### GaIn3Se2S2 (R3m): adjusting biaxial strain in the (0001) plane to obtain a required mean nearest-neighbour distance

The aim is to find the biaxial strain in the (0001) plane at which GaIn3Se2S2 (R3m) attains a mean nearest-neighbour distance of 2.573 Å (tolerance 0.002 Å). Calculations with MACE-MPA-0+D3(BJ) in MACE 0.3.16 are used to answer this. The admissible settings are limited to 0, +0.8, +1.6 and +2.4 %.

At 0 %, the initial calculation yields 2.559 Å.

At this stage the result is too low. It is known that stretching a crystal usually moves its atoms apart. The search therefore moves to +1.6 %, where the value is 2.576 Å.

The target lies between the results at 0 % and +1.6 %, so +0.8 % is tried next. It gives 2.568 Å.

No available setting meets the tolerance. The target of 2.573 Å lies between the results for +0.8 % and +1.6 %, which are neighbouring settings, yet neither result is close enough. The nearest is +1.6 %, with 2.576 Å. Linear interpolation between the two results reaches the target at about +1.30 %.